For Si2N2O (Cmc2_1), the share of Si replaced by Ge is to be found at which the formation energy equals -1.4312 eV/atom within 0.0500 eV/atom. To this end, a series of calculations is performed in CP2K with LDA. Runs were possible at 0, 25, 50, 75 and 100 % only, and the discussion below is confined to these settings.

A first run is made at 100 %, yielding -0.9035 eV/atom. The value obtained at the extreme setting used first is too high. This leaves only the settings on one side to be examined, beginning with 50 %, for which the calculation gives -1.4362 eV/atom. As this value is within the tolerance of the target, the search is concluded, having required two runs in total.